# Which of the crystals of two elements has the wanted density of states near the Fermi level

Which of 10 crystals of two elements has a density of states near the Fermi level of 0.118 states/eV per atom, within 0.020 states/eV per atom? The density of states near the Fermi level is calculated with RPBE+D3 in GPAW, one candidate at a time. For every candidate, the mean atomic mass is already known:

| candidate | structure | mean atomic mass (u) |
|---|---|---|
| Al2Au | antifluorite | 83.6 |
| LaB6 | Pm-3m | 29.1 |
| SiC | Cm | 20.0 |
| In2Au | antifluorite | 142.2 |
| GaP | rock salt | 50.3 |
| SiC | WC type | 20.0 |
| Be2Si | antifluorite | 15.4 |
| GaSe | zinc blende | 74.3 |
| GaSe | rock salt | 74.3 |
| Ga2Au | antifluorite | 112.1 |

Past calculations on crystals of two elements point to a trend. A higher mean atomic mass mostly comes with a higher density of states near the Fermi level. This guides the choice of candidates. We start with GaP. The calculation gives 0.553 states/eV per atom. That is too high, so the next candidate should have a lower mean atomic mass. The choice is Be2Si, whose mean atomic mass is 15.4 u. It gives 0.138 states/eV per atom. That makes this crystal the answer. It took two runs to find it.